We search 12 crystals of four elements for an effective electron mass of 0.85 mₑ within 0.03 mₑ, calculating each candidate separately with LDA in VASP. The following table lists the band gap for each candidate, taken from earlier calculations.

```json
[
  {"candidate": "Na3Ta2SbO9", "structure": "P-3m1", "band gap (eV)": 3.208},
  {"candidate": "Sc2Al3GaN6", "structure": "P3m1", "band gap (eV)": 0.920},
  {"candidate": "SrCaHf2O6", "structure": "I-42m", "band gap (eV)": 4.154},
  {"candidate": "Al4TeSe2S", "structure": "P3m1", "band gap (eV)": 0.597},
  {"candidate": "CsCdI2Br", "structure": "C2", "band gap (eV)": 1.179},
  {"candidate": "ZrHfNi2Sn2", "structure": "R3m", "band gap (eV)": 0.454},
  {"candidate": "ZnCd3Te2Se2", "structure": "Cmm2", "band gap (eV)": 0.447},
  {"candidate": "Lu6AlGaO12", "structure": "R-3", "band gap (eV)": 4.041},
  {"candidate": "ZnCdSb3I", "structure": "Cc", "band gap (eV)": 0.881},
  {"candidate": "MgCd2HgSe4", "structure": "I-42m", "band gap (eV)": 0.570},
  {"candidate": "AlGaIn2O6", "structure": "Cm", "band gap (eV)": 1.859},
  {"candidate": "Al2Ga2P3N", "structure": "I-42m", "band gap (eV)": 0.772}
]
```

In earlier results, crystals of four elements whose band gap is larger mostly show an effective electron mass that is larger. The choice of candidates relies on this. Lu6AlGaO12 comes first and gives an effective electron mass of 0.47 mₑ. Too low, so we choose SrCaHf2O6, whose band gap is larger at 4.154 eV. Its result is 0.87 mₑ. This crystal meets the target, and the search ends.